## Screening crystals that contain germanium by maximum atomic spin moment

Calculations with PBE in VASP are run on one candidate at a time to find which of 12 crystals that contain germanium has a maximum atomic spin moment of 1.97 μB, within 0.20 μB.

The table below shows the mean nearest-neighbour distance of every candidate, as known from earlier calculations.

```
candidate	mean nearest-neighbour distance (Å)
LaMnFeGe2 (I-4m2)	2.582
CoPd5SiGe2 (Pm)	2.461
LiFe3Co3SiGe3 (R3m)	2.389
Co2Pd4SiGe2 (Pm)	2.397
Mn6SiGeC2 (P4/mmm)	2.037
GdV2Ge2 (I4/mmm)	2.639
Co6SiGeSn (P-6)	2.322
CuGeO2 (P3m1)	1.964
CrMoSiGe (P2_1)	2.438
Mn6GaGe (P4/mmm)	2.517
CeCo2GeSn (I4mm)	2.522
EuGe2 (P6/mmm)	2.801
```

Earlier results for crystals that contain germanium show that those with a larger mean nearest-neighbour distance mostly have a larger maximum atomic spin moment, and this guided the choice of candidates.

The first candidate is CuGeO2, which gives 0.17 μB.

The value falls short, so Mn6SiGeC2 is calculated next, as its mean nearest-neighbour distance of 2.037 Å is larger. This gives 1.10 μB.

Being below the target, this calls for a larger mean nearest-neighbour distance. The next candidate is therefore Co6SiGeSn, whose mean nearest-neighbour distance of 2.322 Å leads to 1.08 μB.

With Co6SiGeSn, the result moved the wrong way despite the rule of thumb, so other factors besides the mean nearest-neighbour distance play a part. The search is continued. Since the value lies below the target, the search moves to a larger mean nearest-neighbour distance and takes Co2Pd4SiGe2 (2.397 Å), which yields 1.11 μB.

The result is too low. A crystal with a larger mean nearest-neighbour distance is chosen next, namely Mn6GaGe, with 2.517 Å, and the calculation gives 2.00 μB.

The calculation for Mn6GaGe gives 2.00 μB, which meets the target, so the search ends here after five runs.